Dependence of the density of Zr3VO8 (Pm-3m) on pressure

The target is a density of 6.024 g/cm³ for Zr3VO8 (Pm-3m), to within 0.009 g/cm³. The setting varied is pressure, and each run uses r2SCAN in the unnamed plane-wave code. Of all possible settings, only 0, 2, 4 and 8 GPa are covered by calculations.

A first calculation at 0 GPa returns 5.979 g/cm³.

At this point the value is too low. From physics, pressure raises the density, so 4 GPa comes next, with a result of 6.070 g/cm³.

On a straight line through the previous two results the target falls at about 2.0 GPa. Running at 2 GPa, the nearest setting, gives 6.025 g/cm³.

That result meets the target of 6.024 g/cm³ within the tolerance, so no further runs are needed.